**Finding the biaxial strain in the (010) plane at which Ni2Ir2SiGe3 (Pm) has the desired mean nearest-neighbour distance**

At what biaxial strain in the (010) plane does the mean nearest-neighbour distance of Ni2Ir2SiGe3 (Pm) reach 2.402 Å, within 0.001 Å? This is determined by calculations with PET-MAD-S 1.6 in UPET. Runs may be made at -1.5, 0, +1.5 and +3 %. No other settings are possible.

Starting at 0 %, the result is 2.392 Å. The value obtained is too low. Physically, stretching a crystal usually moves its atoms apart. The search accordingly proceeds to +3 %, with a result of 2.402 Å. This is within the tolerance, and the search ends here.